Target: a band gap of 7.8 eV, tolerance 0.3 eV, among 11 crystals that contain sodium. The calculations use r2SCAN+rVV10 in the unnamed code and treat one candidate at a time.

The formation energy of each candidate is known from earlier calculations and appears below.

| candidate | formation energy (eV/atom) |
|---|---|
| Na2GaCoO4 (C2/m) | -1.86 |
| Na2WO4 (spinel) | -2.36 |
| NaCuSe (P4/nmm) | -0.71 |
| NaMgF3 (Cmcm) | -3.52 |
| NaY2CuS4 (Cmcm) | -1.95 |
| NaMgF3 (Pnma) | -3.55 |
| KNaTaNbO6 (R3) | -2.86 |
| Na9Sn4 (Cmcm) | -0.25 |
| K3NaTe2O8 (P-3m1) | -1.55 |
| NaAuSe (P4/nmm) | -0.52 |
| NaCNO (Cm) | -1.04 |

The choice follows a trend seen in earlier results for crystals that contain sodium. Those with a higher formation energy mostly have a smaller band gap.

The search begins with Na2GaCoO4, whose band gap is 2.0 eV. That is too low, so the next candidate has a lower formation energy: NaMgF3 (Pnma), at -3.55 eV/atom. It gives 8.1 eV. This crystal is the one the search looks for, and the search ends after two runs.